On the pressure required for a given density of BaNaTiBiO6 (F-43m)

Calculations with r2SCAN, performed in VASP 6.6.1, are used to determine the pressure at which BaNaTiBiO6 (F-43m) attains a density of 6.534 g/cm³, to within 0.020 g/cm³. The set of settings at which calculations were possible is limited to 0, 3, 6 and 12 GPa.

The starting point is 0 GPa, for which the calculation returns 6.399 g/cm³. The search has so far produced a value that is too low. As pressure raises the density, the next run is made at 6 GPa, which returns 6.633 g/cm³. On a linear estimate from the last two points, the target should be reached at roughly 3.5 GPa. At 3 GPa, the nearest setting available, the calculation gives 6.520 g/cm³. This value meets the target of 6.534 g/cm³ within the tolerance, so no further runs are required.